## Searching crystals of space group P3m1 for a given minimum direct gap

We want to find, among 13 crystals of space group P3m1, a crystal with a minimum direct gap of 1.85 eV, allowing 0.10 eV either way. The minimum direct gap is calculated one candidate after another with r2SCAN+D4 in VASP 6.6.1. The calculations were done on structures relaxed beforehand with a separate method, PBEsol. The mean atomic mass is already known for every candidate and is listed in the table below.

| candidate | mean atomic mass (u) |
|---|---|
| ZnCdHgS3 | 79 |
| AlIn2As3 | 80 |
| GaInAsP | 73 |
| GaIn3N4 | 59 |
| MgZn3O4 | 36 |
| Al5InN6 | 28 |
| Al5GaN6 | 24 |
| GaInN2 | 53 |
| Al3InN4 | 31 |
| GaAlN2 | 31 |
| MgHg2SeS2 | 95 |
| RbNaCO3 | 28 |
| MgCd2TeS2 | 73 |

For crystals of space group P3m1, earlier results indicate that mean atomic mass and minimum direct gap mostly run against each other. A higher mean atomic mass tends to mean a smaller value of minimum direct gap, and we let this steer the search. The first candidate is GaInN2, and its minimum direct gap comes out as 0.70 eV. We are below the target and therefore move to a lower mean atomic mass. For Al3InN4, at 31 u, we find 1.83 eV. The result meets the condition, so this is the crystal sought, found after two runs.